At which strain along [1-100] under uniaxial stress does the density of Bi4As2Se3 (P-3m1) reach 8.05 g/cm³, within 0.01 g/cm³? Calculations with HSE06+D3 in VASP are used to answer this. Calculations are available at -1.5, -0.75, 0, +0.75 and +1.5 % and at no other settings.

At 0 %, the starting point, the result is 8.10 g/cm³.
It is known that stretching a crystal usually lowers its density. Given a value that is too high, the search turns to +0.75 %, where the result is 8.08 g/cm³.
A linear estimate from the last two results puts the target near +1.88 %. The closest setting that can be used is +1.5 %, where the result is 8.05 g/cm³.
Since this falls within the tolerance, the search is complete.